## Step by step: screening crystals that contain tantalum for their maximum zone-centre phonon frequency without LO shift

Here we search 12 crystals that contain tantalum for one with a maximum zone-centre phonon frequency without LO shift of 390 cm⁻¹, with a tolerance of 10 cm⁻¹. Each step is a PET-MAD-S 1.6 calculation in UPET 0.3.1 for a single candidate. The following table collects the bulk modulus of each candidate from earlier calculations.

```
candidate   structure  bulk modulus (GPa)
TaWCN              Cm              284.07
TaV2Si3C6        P3m1              209.80
Ta2MoSi6         C222              179.76
LiTa2InN4       I-4m2              240.91
Zr3Ta5Si8          Pm              176.96
TaRuCN         P4/mmm              301.94
TiTaNbC3         P3m1              236.86
Ta5NbN3            Cm              239.42
Ta2Nb2AsP3         C2              167.58
TiTa2NbC4         R3m              242.15
TaVRu2         P4/mmm              200.79
TiTaSi2          Immm              149.54
```

Earlier results tell us something helpful about crystals that contain tantalum: those with a higher bulk modulus mostly have a higher maximum zone-centre phonon frequency without LO shift. We let this guide the search.

To begin, we take TaWCN, which gives 610 cm⁻¹. The result is above the target. Following the rule of thumb, we move to a lower bulk modulus and choose TaV2Si3C6 (209.80 GPa), which gives 860 cm⁻¹. The result for TaV2Si3C6 moved away from the target, against the rule of thumb. So the bulk modulus is not all that counts, and we go on with the search. We are above the target, so we go to TiTaSi2, whose bulk modulus of 149.54 GPa is lower. This gives 387 cm⁻¹. This crystal matches the target closely enough, and the search is complete.